Our question is which of 13 crystals of three elements has a transverse speed of sound equal to 2.532 km/s, within a tolerance of 0.090 km/s. We answer it by calculating one candidate at a time, with HSEsol in the unnamed plane-wave code. We already know the mean atomic mass of all candidates. It is listed below.

```
candidate,structure,mean atomic mass (u)
YInO3,R3c,50
NiPd2Sn,P4/mmm,98
CdPb3Se4,Pm-3m,131
InCuSn,half-Heusler,99
MgScCu2,Heusler,49
WSiGe,I4mm,95
InNiSn,half-Heusler,97
HfZn3Ga3,R-3m,83
HfZn3Al3,R-3m,65
Y3ZnN,Pm-3m,69
ZrTaC2,P-3m1,74
Y3CdN,Pm-3m,79
InAuSn,half-Heusler,144
```

Within crystals of three elements, earlier results show that the transverse speed of sound is mostly lower when the mean atomic mass is higher. This observation guides the choice that follows. For the first run we choose YInO3, and obtain 3.207 km/s. This is too high, so we next choose a crystal with a higher mean atomic mass: Y3ZnN, whose mean atomic mass is 69 u. It gives 3.583 km/s. Here the rule of thumb fails: the result for Y3ZnN is further from the target. The mean atomic mass is a useful guide, but not a complete one. Since the value is too high, the next candidate should have a higher mean atomic mass. We take InCuSn (99 u) and find 1.864 km/s. A straight line through the last two results places the target at a mean atomic mass of about 87 u. Of the remaining candidates, HfZn3Ga3 comes nearest, with 83 u, and it gives 2.617 km/s. This meets the target: HfZn3Ga3 gives 2.617 km/s. The search required four runs.